Pressure that gives HfNbN2 (P-6m2) the wanted lattice parameter c

The workflow varies the pressure for HfNbN2 (P-6m2). It stops when the calculated lattice parameter c is within 0.0040 Å of 5.5267 Å. All runs use PBE in Quantum ESPRESSO 7.5. Only the settings 0, 5, 10 and 15 GPa are available for runs.

At 10 GPa, the first run gives 5.4976 Å. The value so far is too low. Since pressure usually shortens the lattice parameters, the next setting is taken from the side this points to. That setting is 0 GPa. It gives 5.5561 Å. Fitting a straight line to the last two runs gives an estimate of 5.0 GPa. The run is made at 5 GPa, the nearest available setting. The result is 5.5257 Å. The result matches the target of 5.5267 Å within the tolerance. No further runs are needed.